Going through crystals with the zinc-blende structure to hit a chosen transverse speed of sound

Out of 11 crystals with the zinc-blende structure, which one has a transverse speed of sound of 5.94 km/s, within 0.10 km/s? We calculate transverse speed of sound one candidate at a time with PET-OMAD-S in UPET. We already have the mean atomic mass for every candidate, listed below.

```
candidate	mean atomic mass (u)
CuI	95.22
AlN	20.49
GaBi	139.35
InP	72.90
GeSn	95.67
GaN	41.87
BeTe	68.31
NbC	52.46
ZnS	48.72
AlP	28.98
AgBr	93.89
```

Here's a helpful pattern: among crystals with the zinc-blende structure, the mean atomic mass and the transverse speed of sound tend to move in opposite directions. A higher mean atomic mass mostly means a lower transverse speed of sound.

We start with ZnS, and its transverse speed of sound comes out at 2.81 km/s.

Since the result is below the target, we pick AlP with its lower mean atomic mass of 28.98 u. That gives 4.27 km/s.

This is too low. A crystal with a lower mean atomic mass is next. This is AlN, with a mean atomic mass of 20.49 u. It gives 5.95 km/s.

That does it: AlN gives 5.95 km/s, which meets the target of 5.94 km/s after three runs.